# RuO4 (P-43n): choosing the biaxial strain in the (111) plane to reach a given volume per atom

At what biaxial strain in the (111) plane does the volume per atom of RuO4 (P-43n) come to 15.168 Å³, within 0.050 Å³? Calculations with rev-vdW-DF2 in VASP provide the answer. Only a fixed set of settings could be run, namely -2.4, -1.2, 0, +1.2 and +2.4 %.

The first run, at 0 %, gave 15.282 Å³. The last result was too high, and because stretching a crystal usually gives it more volume, the following run used −2.4 %. It returned 14.777 Å³.

Since the target falls between the values at −2.4 % and 0 %, the next run was at −1.2 %, between the two. The result was 15.029 Å³. The search ended without a match. The target of 15.168 Å³ falls between the results for the neighbouring settings −1.2 % and 0 %, but both lie outside the tolerance. I report 0 % as the closest, at 15.282 Å³, and linear interpolation places the target near −0.5 %.